The task is to find the biaxial strain in the (110) plane that brings the in-plane stress of Si (diamond) to 2.173 GPa, within 0.300 GPa. Each run is a calculation with PBE in VASP. The calculations are limited to the settings -1.6, -0.8, +0.8 and +1.6 %.

A first calculation at +0.8 % yields 1.587 GPa. Physics helps here: more stretching needs more tensile stress. The current value is too low. So we move to +1.6 %. Its result is 3.110 GPa. Look at the neighbouring settings +0.8 % and +1.6 %. Their results bracket 2.173 GPa. Both miss the tolerance. The best available choice is +0.8 %, at 1.587 GPa. Interpolating linearly gives an estimate of about +1.11 %.